The task is to find, among 15 crystals of three elements, a crystal whose minimum direct gap is 1.17 eV within 0.10 eV. Each candidate is calculated in turn with BEEF-vdW, using VASP 6.6.1.

The table below gives the formation energy of each candidate, taken from earlier calculations.

```
candidate         structure  formation energy (eV/atom)
LiGaS2                I-42d                     −1.1218
HfSiO4             I4_1/amd                     −3.2348
GaCuS2                I-42d                     −0.6363
Bi2SeO2              I4/mmm                     −1.0178
NaBeBi             P6_3/mmc                      0.0511
SrMg2As2              P-3m1                     −0.9646
Sb2SeO2              I4/mmm                     −0.8886
ScAuSe2                R-3m                     −1.0447
HfSiS4             I4_1/amd                     −1.0353
LuGaO3     cubic perovskite                     −2.3388
LuBiO4               I4_1/a                     −2.0389
Al5Sb2As3              Imm2                     −0.3288
NaBeAs             P6_3/mmc                     −0.3775
LuNbO4               I4_1/a                     −3.2106
NaBeSb             P6_3/mmc                     −0.1479
```

Previous results for crystals of three elements suggest that a higher formation energy generally accompanies a smaller minimum direct gap. The choice of candidate is guided by this.

The first candidate is LuNbO4, whose minimum direct gap comes out at 3.82 eV.

Too high, so a higher formation energy is wanted. We take ScAuSe2 (−1.0447 eV/atom), which yields 1.37 eV.

A linear estimate from the last two results points to a formation energy of roughly −0.8679 eV/atom. Among those not yet tried, Sb2SeO2 lies nearest with −0.8886 eV/atom, and we obtain 1.15 eV.

The search is complete: Sb2SeO2 gives 1.15 eV, found after three runs.